This search examines 8 crystals that contain strontium for a Young's modulus of 82.8 GPa, with a tolerance of 3.0 GPa. Each candidate is calculated individually with PET-OMat-S, using UPET 0.3.1. For each candidate, the mean nearest-neighbour distance is available from earlier calculations. The values are as follows.

```
candidate	structure	mean nearest-neighbour distance (Å)
Na5Sr2Bi3	I4/mmm	3.397
K4SrSe2I2	P4/mmm	3.236
Sr3Te2Se	P-6m2	3.287
SrCaMg4Sb4	P2/m	2.967
SrYMg4	P6_3mc	3.243
Sr2CrCuO4	P4/mmm	2.166
SrCa	R-3m	4.088
SrCdGe	P-6m2	2.952
```

For crystals that contain strontium, earlier results indicate that the Young's modulus is mostly lower where the mean nearest-neighbour distance is larger. This trend is used to choose the next candidate. For SrYMg4, the first candidate, the Young's modulus comes out as 42.8 GPa. The value is below the target. A smaller mean nearest-neighbour distance is therefore sought, and SrCdGe (2.952 Å) is calculated next, giving 55.6 GPa. Drawing a straight line through the two most recent results, one expects the target at a mean nearest-neighbour distance of roughly 2.334 Å. Among those left, Sr2CrCuO4 (2.166 Å) is nearest, and its result is 162.7 GPa. The screening stops here without a result. Taken together, the computed values and the selection rule indicate a mean nearest-neighbour distance between 2.166 Å and 2.952 Å for the wanted crystal, and none of the candidates still untried lies in that range. The value closest to the target of 82.8 GPa was 55.6 GPa, obtained for SrCdGe.